### Screening films with (110) faces by electron affinity

Question: which of 11 films with (110) faces has an electron affinity of 3.9 eV, within 0.1 eV? The electron affinity is calculated one candidate at a time with PBE in Quantum ESPRESSO. Known mean nearest-neighbour distances of the candidates, from earlier calculations:

```
candidate,crystal structure,film,mean nearest-neighbour distance (Å)
KCl(110),CsCl type,16.3 Å,3.2904
TiSiO4(110),I4_1md,6.6 Å,1.7699
YScInN3(110),I4mm,4.7 Å,2.2247
TiO2(110),rutile,6.6 Å,1.8600
YScN2(110),–,"10 Å, Y at the surface",2.2479
ZrHfO4(110),I4_1/a,7.2 Å,2.0230
CdS(110),zinc blende,4.1 Å,2.4808
CsAu(110),CsCl type,12.4 Å,3.7045
In2Si2O7(110),C2/m,5.2 Å,1.7339
TaAlO4(110),I4_1md,4.6 Å,1.8489
TiNiSi(110),half-Heusler,9.9 Å,2.3527
```

Among films with (110) faces, a larger mean nearest-neighbour distance has mostly gone with a smaller electron affinity in earlier results. The search uses this to pick candidates.

1. TaAlO4(110) is calculated first and gives 4.1 eV.
2. Above target. Next is TiO2(110), with a larger mean nearest-neighbour distance of 1.8600 Å: 5.1 eV.
3. TiO2(110) does not follow the trend in mean nearest-neighbour distance and moves away from the target. Proceeding with the remaining candidates. To bring the value down, TiNiSi(110) is chosen for its larger mean nearest-neighbour distance (2.3527 Å). Result: 4.1 eV.
4. Linear estimate: target near mean nearest-neighbour distance 2.4512 Å. CdS(110), at 2.4808 Å, is closest among those left and gives 3.9 eV.

This crystal matches the target within the tolerance, which ends the search after four runs.